Calculations with PBEsol, performed in VASP 6.6.1, are used to determine the biaxial strain in its plane at which BiSbTe3 (single layer) attains a maximum zone-centre phonon frequency without LO shift of 172.8 cm⁻¹, within 0.4 cm⁻¹. Results may be obtained at -1, -0.5, 0, +0.5 and +1 %, but not at intermediate or other settings.

The initial run is made at 0 % and gives 170.7 cm⁻¹.

This value is too low, and a single run does not show which way to go. A second run is therefore made at +1 %, giving 166.5 cm⁻¹.

The straight line through the two most recent points crosses the target at about -0.50 %. A run at -0.5 %, the nearest available setting, gives 172.7 cm⁻¹.

This satisfies the tolerance. In total the search comprised three runs.